For W (bcc), which share of W replaced by Ta gives a longitudinal speed of sound of 5.036 km/s, within 0.050 km/s? Each run is a PBEsol calculation in VASP 6.6.1. Only the following settings are available: 0, 25, 75 and 100 %.

Start at 75 %. Result: 4.364 km/s. Too low. A single run cannot tell which way to go. The next run is at 100 %: 4.253 km/s. Wrong direction. So 25 %, on the other side, is next. Result: 5.003 km/s. The tolerance is met. The search stops here.